**Finding a crystal with a chosen density among crystals of space group Pa-3**

Among 10 crystals of space group Pa-3, we search for one with a density of 7.6 g/cm³ within 0.2 g/cm³, calculating each candidate separately with MACE-MPA-0 in MACE.

The candidates and their known mean atomic masses are listed in the table.

```
candidate,mean atomic mass (u)
PdSe2,88.12
RuS2,55.06
MnS2,39.69
InAs,94.87
WP2,81.93
SnS2O6,30.98
PdTe2,120.54
NiP2,40.21
PtSe2,117.67
HgO2,77.53
```

Among crystals of space group Pa-3, a higher mean atomic mass has mostly come with a higher density in earlier results. The search used this to decide which candidate to try. The first calculation, for PtSe2, gives 9.8 g/cm³. This is too high, so a crystal with a lower mean atomic mass is next: WP2, whose mean atomic mass is 81.93 u. It gives 7.7 g/cm³. WP2 meets the target with 7.7 g/cm³, after two runs.